Among 12 crystals that contain indium, the target is an elastic constant C11 of 89.17 GPa to within 10.00 GPa. Calculations use PW91 in SIESTA 5.4.2 and treat one candidate at a time. For each candidate, the formation energy is known from earlier calculations:

```
candidate,structure,formation energy (eV/atom)
ScInO3,R3c,-2.6057
ScInN2,R-3m,-1.0127
AlIn2SbAs2,I-4m2,-0.2599
Sc2InN3,P-3m1,-1.3970
In2SbP,R3m,-0.1359
Y2InN3,P-3m1,-1.3084
AlInO3,R-3c,-2.2687
InP,zinc blende,-0.2469
InH2F,P4/mmm,-0.6841
InAs,zinc blende,-0.2690
AlIn2SbP2,I-4m2,-0.2633
TaInO2,P-6m2,-1.9174
```

Earlier results show a trend for crystals that contain indium. Those whose formation energy is higher mostly have a lower elastic constant C11, and this guides the selection.

Candidate 1, Y2InN3, yields 300.30 GPa. That is too high, so a crystal with a higher formation energy comes next: In2SbP, with a formation energy of −0.1359 eV/atom. It gives 77.84 GPa. A linear estimate from the last two results points to a formation energy near −0.1956 eV/atom. The closest remaining candidate is InP, at −0.2469 eV/atom, with 86.21 GPa. This crystal fits the requirement within the tolerance, which completes the search after three runs.